### Finding a target volume per atom among crystals that contain nitrogen

The question was which of 9 crystals that contain nitrogen had a volume per atom of 11.2 Å³, within 0.4 Å³. We calculated the volume per atom one candidate at a time, with PBE in VASP.

The mean atomic mass did not need calculating. It was known for all candidates, as follows.

| candidate | structure | mean atomic mass (u) |
|---|---|---|
| Mg3TiN3 | P6_3/mmc | 23 |
| AlN | Pnnm | 20 |
| Si2N | P-4m2 | 23 |
| Ca2Sn2N | R-3m | 66 |
| SiB4N | F-43m | 14 |
| Hf36N | P-3m1 | 174 |
| ScTi3N3 | Pm-3m | 33 |
| Y3N | Cu3Au type | 70 |
| Mo3N2 | Pm-3m | 63 |

Earlier results for crystals that contain nitrogen showed a pattern. Those with a higher mean atomic mass mostly had a larger volume per atom. This guided the choice.

The search began with Hf36N, which gave 21.9 Å³.

Too high. The next candidate needed a lower mean atomic mass. Y3N had 70 u and gave 21.6 Å³.

That was too high. So a crystal with a lower mean atomic mass came next: SiB4N, with 14 u. It gave 7.3 Å³.

Fitting a straight line to the last two results gave a mean atomic mass of about 29 u. The next run was on ScTi3N3, with 33 u. The value was 11.4 Å³.

This crystal met the target of 11.2 Å³. The search ended.